Effect of strain along [100] under uniaxial stress on the transverse strain of Al2Ga2As3P (Cm)

Calculations with PBE+D4, performed in CP2K, are used to determine the strain along [100] under uniaxial stress at which Al2Ga2As3P (Cm) attains a transverse strain of 0.42 %, within 0.04 %. The admissible settings for a run are limited to -2, -1, +1 and +2 %.

The search begins at +1 %, where the result is -0.18 %. At this stage the result was too low. It is known that a crystal that is stretched in one direction usually shrinks across it. Accordingly, the search moved to -1 %, where the calculated value was 0.22 %.

A linear estimate from the last two runs places the target near -2.0 %. The closest available setting is -2 %, which gives 0.44 %. As this is within the tolerance of the target value, no further runs were made. The search required three runs.